**Screening crystals that contain tantalum for a chosen effective electron mass**

The aim was to find, among 10 crystals that contain tantalum, one whose effective electron mass is 0.393 mₑ to within 0.020 mₑ. I used vdW-DF in SIESTA 5.4.2 and calculated one candidate at a time. The structures used here were relaxed beforehand with PBEsol.

The following table shows, for every candidate, the band gap known from earlier calculations.

| candidate | band gap (eV) |
|---|---|
| Sr5Ta2Nb2O15 (P-3m1) | 3.195 |
| K3Ta2NbO9 (P4/mmm) | 1.588 |
| Ba5Ta2Nb2O15 (P-3m1) | 3.241 |
| Li2TaAsO6 (R3) | 2.770 |
| BaSr4Ta2Nb2O15 (P3m1) | 3.215 |
| KNaTaNbO6 (Pmmm) | 1.853 |
| Ba2Sr3Ta2Nb2O15 (P3m1) | 3.200 |
| Li2TaSbO6 (R3) | 3.078 |
| Sr2ScTaO6 (Amm2) | 1.472 |
| Ba3Sr2Ta2Nb2O15 (P3m1) | 3.198 |

For crystals that contain tantalum, earlier results indicate that a larger band gap mostly goes with a larger effective electron mass, and I chose the candidates with this in mind.

1. A first run for Ba2Sr3Ta2Nb2O15 gives 0.805 mₑ.
2. That is too high, so I turned next to a crystal with a smaller band gap: K3Ta2NbO9, whose band gap is 1.588 eV. It gives 0.409 mₑ.

This crystal is the one I was looking for.